The mean nearest-neighbour distance of KLaSn2O6 (I-42m) should reach 2.154 Å within 0.001 Å. The biaxial strain in the (001) plane is varied to find the point. Method: PBEsol, program: VASP 6.6.1. The available settings are -2.25, -1.5, -0.75 and 0 %. No others can be run.

Run 1, at 0 %: 2.166 Å. The result is too high. From physics, stretching a crystal usually moves its atoms apart. That points to -0.75 % as the next setting. -0.75 % gives 2.160 Å. A straight line through the last two runs reaches the target at about -1.50 %. The nearest available setting is -1.5 %. It gives 2.154 Å. -1.5 % gives 2.154 Å, which meets the target. Three runs were needed.